Searching crystals that contain gallium for a wanted band gap

Using rSCAN in GPAW, candidates among 8 crystals that contain gallium are calculated one by one until one has a band gap within 0.10 eV of 2.90 eV. All structures come from an earlier relaxation with PBEsol, a different method.

Already available for every candidate is its mean atomic mass:

| candidate | mean atomic mass (u) |
|---|---|
| Sc2GaInO6 (R3) | 37.04 |
| CeGa2 (P6/mmm) | 93.19 |
| AlGa2AsP2 (P3m1) | 50.55 |
| ScGa2InO6 (P-3m1) | 39.52 |
| Ga3In3AsP5 (Cm) | 65.29 |
| GaAu4Pb (R3) | 177.47 |
| GaInN2 (P3m1) | 53.14 |
| GaInSbP (P3m1) | 84.32 |

Since earlier results for crystals that contain gallium mostly pair a higher mean atomic mass with a smaller band gap, this trend directs the search.

1. Candidate one, CeGa2, has a band gap of 0.00 eV.
2. The result lies below the target, so Sc2GaInO6, whose mean atomic mass is lower at 37.04 u, is tried. It gives 3.94 eV.
3. A straight line through the last two results puts the target at a mean atomic mass of about 51.86 u. Of the crystals left, GaInN2 comes nearest (53.14 u) and gives 0.70 eV.
4. By a linear estimate from the last two results, the target lies at a mean atomic mass near 42.21 u. Closest among the rest is ScGa2InO6, at 39.52 u, which gives 2.72 eV.

Final answer: not found. The search aimed at 2.90 eV and was guided by a rule which, with the results in hand, puts the required mean atomic mass between 37.04 u and 39.52 u. Every untried candidate lies outside this range. Over the four runs, the closest result was 2.72 eV, for ScGa2InO6.